Among 12 films that contain calcium, we want one whose surface energy comes to 1.231 J/m², within 0.040 J/m². The calculations use r2SCAN+rVV10 in the unnamed plane-wave code, one candidate at a time. Each candidate's mean nearest-neighbour distance is known from earlier calculations, as shown in this table:

```
candidate           crystal structure    film  mean nearest-neighbour distance (Å)
SrCaCu2P2(11-20)                P-3m1   8.0 Å                                2.468
Ca4P2O(100)                    I4/mmm  11.3 Å                                2.504
CaF2(110)                    fluorite  15.1 Å                                2.308
Ca2SnO4(100)                     Pbam  11.5 Å                                2.125
CaClF(11-20)                 P6_3/mmc   9.8 Å                                2.420
BaSrCa2Sb2O(100)                 I4mm  12.0 Å                                2.759
Sr2Ca2BiSbO(100)                 I4mm   4.8 Å                                2.698
Ca2PtO4(100)                     Pbam   5.7 Å                                2.066
Ca3Ag3SbAs2(10-10)              P-62m   6.2 Å                                2.746
Ca2PbO4(010)                     Pbam  19.8 Å                                2.205
Ca4As2O(100)                   I4/mmm   6.7 Å                                2.555
CaSnO3(11-20)                     R-3   8.3 Å                                2.072
```

For films that contain calcium, a larger mean nearest-neighbour distance mostly goes with a lower surface energy, as earlier results show. That helps us decide which candidate to try. The first candidate is Ca2SnO4(100), which gives 1.933 J/m². Since the result is too high, the next candidate should have a larger mean nearest-neighbour distance. We take Ca4As2O(100) (2.555 Å) and get 1.213 J/m². This crystal matches the target of 1.231 J/m², so we are done after two runs.